# The mean nearest-neighbour distance of BaTiO3 (Amm2) as a function of strain along [010] under uniaxial stress

For BaTiO3 (Amm2), the strain along [010] under uniaxial stress is sought at which the mean nearest-neighbour distance equals 2.0643 Å within a tolerance of 0.0009 Å. The mean nearest-neighbour distance is calculated with PBEsol using SIESTA 5.4.2. Calculations are available only at 0, +1, +2 and +3 %.

The first run, at 0 %, gives 2.0763 Å. A value that is too high at the very edge of the range leaves only one direction open. Accordingly, +1 % is tried next, with a result of 2.0712 Å. On a linear estimate from the last two points, the target would be met at about +2.4 %. A run at +2 %, the nearest setting available, gives 2.0649 Å. With this result inside the tolerance, the search is complete after three runs.